At which pressure does the change in volume per atom of MgTa2O6 (P4_2/mnm) come to -6.05 %, within 0.30 %? This was determined from SevenNet-0 calculations in SevenNet 0.13.0. Within this study, runs can be made at 4, 8, 12 and 16 GPa and at no other setting.

A first calculation at 16 GPa results in -7.53 %.

8 GPa was tried next, because the first run, made at the end of the range of settings, gave a value that was too low and left candidates on one side only. It gave -4.19 %.

A straight line through the last two runs reaches the target at about 12.5 GPa. The nearest available setting, 12 GPa, gives -5.94 %.

The result agrees with the target of -6.05 % within the tolerance, so the search stopped here.

For completeness, the table below gives every run described above in chronological order.

| pressure (GPa) | change in volume (%) |
|---|---|
| 16 | -7.53 |
| 8 | -4.19 |
| 12 | -5.94 |